The aim here is to find the strain along [0001] under uniaxial stress at which the basal-plane phonon-limited resistivity at 300 K of Cd (hcp) equals 15.95 μΩ cm to within 0.30 μΩ cm. The calculations use r2SCAN as implemented in the unnamed code. Calculations are available only at -0.8, 0, +0.8 and +1.6 %.

The initial run is made at 0 % and gives 12.21 μΩ cm. Since the result is too low and its dependence on the setting is not yet known, a second run follows at +0.8 %. It yields 13.71 μΩ cm. A linear estimate from the last two runs places the target near +1.99 %. The closest setting that can be used is +1.6 %, and it yields 16.02 μΩ cm. The result is close enough to 15.95 μΩ cm to lie within the tolerance, so the search stops here.